## Screening crystals of three elements for a target band gap

Aim: among 12 crystals of three elements, find one with a band gap of 2.241 eV, within 0.200 eV. Candidates are calculated one by one with PBE+U in the unnamed plane-wave code. Candidates and their mean nearest-neighbour distance from prior calculations:

```
candidate         structure  mean nearest-neighbour distance (Å)
CaMg4Sc               F-43m                                3.170
MgTa2O6                Amm2                                1.882
HfTi3O8               I-42m                                1.917
MnInO3             P6_3/mmc                                2.018
NbRuO4                 Cmmm                                2.014
HfGeO4              P-42_1m                                1.953
DyNiSb         half-Heusler                                2.762
TiSiO4               P4_122                                1.687
Mg7ZnSe8               Cmmm                                2.730
YScO3      cubic perovskite                                2.171
TiSiO4                F-43m                                1.662
GeSnO4                F-43m                                1.770
```

For crystals of three elements, mean nearest-neighbour distance and band gap have mostly moved in opposite directions in earlier results: a larger mean nearest-neighbour distance, a smaller band gap. Candidates are picked accordingly.

For CaMg4Sc, calculated first, the result is 0.000 eV.

Since the value is below the target, Mg7ZnSe8 follows, with its smaller mean nearest-neighbour distance of 2.730 Å. It gives 0.968 eV.

A straight line through the last two results puts the target at a mean nearest-neighbour distance of about 2.151 Å. Nearest among those left: YScO3 (2.171 Å), giving 2.385 eV.

The target was 2.241 eV, and this crystal meets it. Search stopped after three runs.